## A target density of states near the Fermi level among crystals of space group Pmmm that contain silicon

The goal is to find, among 11 crystals of space group Pmmm that contain silicon, one with a density of states near the Fermi level of 0.653 states/eV per atom to within 0.009 states/eV per atom. We compute the density of states near the Fermi level candidate by candidate, using r2SCAN in VASP.

What we have to start with is the mean atomic mass of each one:

\begin{tabular}{lr}
\hline
candidate & mean atomic mass (u) \\
\hline
TaVSi2 & 72 \\
ZrTa3Si4 & 93 \\
TiVSi2 & 39 \\
ZrTi2NbSi4 & 49 \\
Ti3NbSi2Ge2 & 55 \\
Ti2VWSi4 & 55 \\
Ti3VSi2Ge2 & 49 \\
ZrTi2TaSi4 & 60 \\
Ti2V2PdSi3 & 49 \\
Ti3TaSi2Ge2 & 66 \\
Zr3NbSi4 & 60 \\
\hline
\end{tabular}

Earlier results for crystals of space group Pmmm that contain silicon show that those with a higher mean atomic mass mostly have a lower density of states near the Fermi level, so we use that to choose. Starting with TaVSi2, we get a density of states near the Fermi level of 0.541 states/eV per atom. The result lies below the target. The next candidate therefore has a lower mean atomic mass, namely Ti3NbSi2Ge2 at 55 u, and gives 0.543 states/eV per atom. This undershoots. The search turns to TiVSi2, whose mean atomic mass is lower at 39 u. The result is 0.646 states/eV per atom. So the search is over, since this crystal is the one being looked for.